This section determines the biaxial strain in its plane at which ZrSnSe4 (single layer) attains a mean nearest-neighbour distance of 2.697 Å, within 0.001 Å, using PBEsol calculations carried out in SIESTA 5.4.2. Calculations are available at -1.6, -0.8, 0, +0.8 and +1.6 % and at no other settings.

A first calculation is made at 0 % and returns 2.708 Å. It is known that stretching a crystal usually moves its atoms apart. Given a value that is too high, the search turns to -0.8 %, where the result is 2.702 Å. A straight line through the last two runs reaches the target at about -1.47 %. The nearest available setting is -1.6 %, which gives 2.696 Å. The target of 2.697 Å is thereby met within the tolerance, after three runs in all.